Search among 12 sheets that contain selenium for an electron affinity of 3.725 eV, within 0.080 eV. Method: r2SCAN+D3(BJ) in GPAW, one candidate per run. For each candidate, the mean nearest-neighbour distance is already available from earlier calculations. Values are listed below.

| candidate | form | mean nearest-neighbour distance (Å) |
|---|---|---|
| GaSe | 4 layers | 2.445 |
| GeSnSe2S2 | 2 layers | 2.511 |
| MoSe2 | single layer | 2.534 |
| Sn2Se3S | single layer | 2.642 |
| GeSn3Se8 | single layer | 2.643 |
| HfSe2 | 3 layers | 2.668 |
| In2Se3 | single layer | 2.700 |
| ZrSn3Se8 | single layer | 2.708 |
| PtSe2 | 3 layers | 2.508 |
| HfSeS | turned 180°, Se over Hf | 2.585 |
| GeAsSe | 3 layers | 2.391 |
| Bi2TeSe2 | single layer | 2.937 |

Among sheets that contain selenium, a larger mean nearest-neighbour distance mostly goes with a larger electron affinity, according to earlier results. The search uses this. First candidate: In2Se3. Its electron affinity is 5.737 eV. Too high. Next is GeAsSe, with the smaller mean nearest-neighbour distance of 2.391 Å, giving 3.796 eV. This crystal satisfies the search for 3.725 eV. Total: two runs.